Our question: which of 13 crystals of space group P4/nmm has a density of 5.3 g/cm³, within 0.2 g/cm³? We calculate the density for one candidate at a time, with WC in GPAW 26.7.0. We already know the mean atomic mass for every candidate. Here it is:

```
candidate  mean atomic mass (u)
BaBrF                     78.74
TiAl                      37.42
KCaBi                     96.05
TiSi                      37.98
NaMgSb                    56.35
RbMnSb                    87.39
BaIF                      94.41
KMgP                      31.46
CsCdSb                   122.36
SrBrF                     62.17
Be2CdGe2                  55.14
ZrInN2                    58.51
AlAu                     111.98
```

We can use a trend seen in crystals of space group P4/nmm. Those with a higher mean atomic mass mostly have a higher density.

Our first calculation is for KMgP. It gives 2.1 g/cm³.

To bring the value up, the next candidate has a higher mean atomic mass: SrBrF (62.17 u). The result is 4.9 g/cm³.

With the result below the target, the search moved to BaBrF, whose mean atomic mass is higher at 78.74 u, and obtained 5.3 g/cm³.

This crystal is the one we were looking for.